Matching a target band gap within crystals of two elements

Which of 12 crystals of two elements reaches a band gap of 4.11 eV? A deviation of up to 0.10 eV is accepted. The candidates are calculated one after the other, using HSE06@PBE in GPAW. The crystal structures had been relaxed with r2SCAN+D3(BJ) before these calculations.

For each candidate, the mean atomic mass is already known. It is given below.

```
candidate          mean atomic mass (u)
BiBr3 (C2/m)                     112.17
Sb2O3 (Fd-3m)                     58.30
InSe (P-6m2)                      96.90
AuBr (P4_2/ncm)                  138.44
GaSe (R3m)                        74.35
H2Se (P4_2nm)                     27.00
InBr3 (C2/m)                      88.63
HfSe2 (CdI2 type)                112.14
SiI3 (C2/m)                      102.20
ZrBr4 (P2/c)                      82.17
PI3 (R-3)                        102.92
SF6 (Im-3m)                       20.86
```

Guide for the search: earlier results for crystals of two elements. In these, the band gap is mostly smaller where the mean atomic mass is higher.

First, AuBr is tried. Its band gap is 2.45 eV. The result falls short. The search moves to a lower mean atomic mass. The candidate is HfSe2, at 112.14 u. The result is 1.26 eV. With HfSe2, the value moved the wrong way. So the mean atomic mass alone does not decide the outcome. Since the value is too low, Sb2O3 follows. Its mean atomic mass of 58.30 u is lower. The calculation gives 4.05 eV. Its value meets the target of 4.11 eV within the tolerance. The search stops with this crystal.